## Bi2SeO2 (I4/mmm): mean nearest-neighbour distance as a function of strain along [001] under uniaxial stress

For Bi2SeO2 (I4/mmm), the strain along [001] under uniaxial stress was sought at which the mean nearest-neighbour distance equalled 2.5142 Å to within 0.0006 Å. The mean nearest-neighbour distance was calculated with PBEsol using GPAW. The calculations were restricted to 0, +1.5, +3 and +4.5 %, and no other settings were available.

Starting at 0 %, the calculation gave a value of 2.5021 Å. The current value was too low, and because stretching a crystal usually moves its atoms apart, the search turned to the side this implied. At +3 % the result was 2.5103 Å. A linear estimate put the target at approximately +4.4 %. The closest setting that could be used was +4.5 %, where the result was 2.5146 Å. This value satisfied the tolerance set for the target, and the search finished after three runs in total.